At which biaxial strain in the (0001) plane does the volume per atom of Ni3TeO6 (R3) come to 10.736 Å³, within a tolerance of 0.020 Å³? To answer this, a series of MACE-MPA-0 calculations was run in MACE 0.3.16. Calculations are available only at -3, -2, -1 and 0 %, so the answer can be given only in terms of these settings.

Starting at -3 %, the first run returns 10.361 Å³. The value obtained so far is too low, and since stretching a crystal usually gives it more volume, the next run was placed at -2 %, which gave 10.487 Å³.

The last two runs, joined by a straight line, suggest that the target lies at about 0.0 %. The next run therefore uses 0 %, the nearest setting available, and gives 10.739 Å³. No further calculation is required, as this result already lies within the tolerance.

Taken together, the runs of this section appear in the following table in chronological order.

```
strain (%)  volume per atom (Å³)
-3                        10.361
-2                        10.487
0                         10.739
```